Task: find the biaxial strain in its plane at which LaYTe6 (single layer) has a mean nearest-neighbour distance of 3.153 Å (tolerance 0.003 Å). Method: PBEsol, in VASP 6.6.1. Given: calculations can be carried out at 0, +0.75, +1.5 and +3 % and at no intermediate or further setting.

Starting at 0 %: 3.123 Å.

The value is too low. Given that stretching a crystal usually moves its atoms apart, the appropriate next setting is +1.5 %. The run with +1.5 % gives 3.151 Å.

The target is 3.153 Å, and this result is within the tolerance. Total: two runs.